ZnSiO3 (R32): minimum direct gap controlled by strain along [0001] under uniaxial stress

The target is a minimum direct gap of 3.17 eV for ZnSiO3 (R32), to within 0.02 eV. The setting varied is strain along [0001] under uniaxial stress, and each run uses PBE in GPAW 26.7.0. The data cover the settings 0, +1.2, +2.4 and +3.6 % and no others.

The first run, at 0 %, gives 3.39 eV. Too high a value at the very first setting, which lies at one end of the range, leaves settings on one side only. Of these, +2.4 % is tried next and gives 3.18 eV. The search is complete after two runs, since the result lies within the tolerance.